### Selection among crystals of three elements by formation energy

Among 16 crystals of three elements, we seek a crystal whose formation energy equals -0.972 eV/atom to within 0.100 eV/atom. Candidates are calculated one after the other with r2SCAN, using VASP. The mean nearest-neighbour distance of each candidate is known from earlier calculations and is listed in the following table.

| candidate | structure | mean nearest-neighbour distance (Å) |
|---|---|---|
| TaNbP2 | R-3m | 2.5230 |
| Cd2TeS | P3m1 | 2.6255 |
| SrGeS3 | cubic perovskite | 2.5902 |
| HfNbN2 | P4/mmm | 2.2363 |
| GeSn3Se4 | Imma | 2.6891 |
| Ta4NbMo | C2/m | 2.7847 |
| LuInN2 | I4_1/amd | 2.3199 |
| YIn2N3 | C2/c | 2.3204 |
| Zn4HgTe5 | I-4 | 2.6661 |
| PtIrW2 | Pmm2 | 2.7428 |
| Si4GeSn | C222_1 | 2.4212 |
| Au12Pb3Sb | Fmm2 | 2.8558 |
| GaTlS2 | I222 | 2.5613 |
| CdTiO3 | Pna2_1 | 1.9928 |
| Cd4HgTe5 | Imm2 | 2.8399 |
| Hf3TiO8 | P2/m | 2.0287 |

The selection relies on a trend found earlier for crystals of three elements: a larger mean nearest-neighbour distance mostly accompanies a higher formation energy. The search begins with Zn4HgTe5. Its formation energy is -0.490 eV/atom. This is too high, so a crystal with a smaller mean nearest-neighbour distance is taken next: GaTlS2, with a mean nearest-neighbour distance of 2.5613 Å. It gives -0.421 eV/atom. Against the expected tendency, GaTlS2 lies further from the target than the previous candidate. The mean nearest-neighbour distance is thus not the only factor, and the search goes on. Being above the target, the result points to a crystal with a smaller mean nearest-neighbour distance. For Si4GeSn, with 2.4212 Å, the calculation gives 0.087 eV/atom. The result for Si4GeSn moved away from the target, contrary to the rule of thumb, so the mean nearest-neighbour distance alone does not determine the outcome. The search continues. Since the value is too high, the search moves to a smaller mean nearest-neighbour distance and takes HfNbN2 (2.2363 Å), which yields -1.512 eV/atom. The last two results, connected by a straight line, point to a mean nearest-neighbour distance of about 2.2987 Å. The next candidate is therefore LuInN2, whose mean nearest-neighbour distance of 2.3199 Å is closest. Its result is -1.007 eV/atom. This is the crystal that was looked for, and the search stops here.